Target: a minimum direct gap of 0.72 eV within 0.05 eV, among 14 crystals that contain tellurium. Each candidate is calculated in turn with r2SCAN+D3(BJ)-ATM in the unnamed plane-wave code. Geometries come from a relaxation with PBE+D3(BJ).

Candidates and their known mean atomic mass:

| candidate | structure | mean atomic mass (u) |
|---|---|---|
| In3TeSeS | Cm | 97.18 |
| ScSbTeSe2 | R3m | 90.45 |
| Sb4Te3S3 | Cm | 96.60 |
| As2Te3 | C2/m | 106.53 |
| InSbTeSe2 | R3m | 104.42 |
| Al2GaIn9Te3Se9 | P31m | 93.78 |
| Bi3Sb3Te5Se4 | Cm | 129.74 |
| CaAsTe3 | R-3 | 99.56 |
| BiSbTe3 | Cm | 142.71 |
| WTeS | Cm | 114.50 |
| BiSbTe2Se | C2/m | 132.98 |
| CaPTe3 | R-3 | 90.77 |
| Mo4TeSe4S3 | Cm | 76.96 |
| BiSbTe3 | C2/m | 142.71 |

For crystals that contain tellurium, earlier results link a higher mean atomic mass mostly to a smaller minimum direct gap. The choice of candidates follows this.

Candidate 1 is As2Te3, with a minimum direct gap of 0.56 eV. Since the result falls short, the next pick has a lower mean atomic mass: In3TeSeS at 97.18 u, yielding 0.73 eV. This crystal is the one looked for, and the search ends here.